It was to be determined at which biaxial strain in the (0001) plane the volume per atom of CdSnF6 (R-3) comes to 17.67 Å³ within 0.05 Å³. Calculations were performed with VASP 6.6.1 at the PBE level. No runs can be carried out except at 0, +1.5, +3 and +4.5 %.

At 0 %, a value of 16.67 Å³ was obtained in the first run. A value that is too low has been obtained up to this point. Since stretching a crystal usually gives it more volume, the setting +3 % is selected next, and the result is 17.34 Å³. The last two results, joined by a straight line, place the target at about +4.5 %. At +4.5 %, the nearest setting available, 17.67 Å³ was obtained. The target of 17.67 Å³ is thus met within the tolerance, and the search is ended after three runs.